Using VASP and rVV10, we look for the pressure at which the calculated band gap of AlCuI3Br (Cm) equals 0.41 eV, allowing a deviation of 0.01 eV. The structures entering these calculations come from an earlier relaxation with PBE+D3(BJ). You are limited to the settings 0, 0.5, 1 and 1.5 GPa, and no runs can be made at values in between.

A first run at 1.5 GPa gives a value of 0.37 eV.

Run one took an extreme setting and fell short. Settings on one side are all that is left. Trying 1 GPa gives 0.41 eV. That is close enough to the target of 0.41 eV, and the search stops after two runs.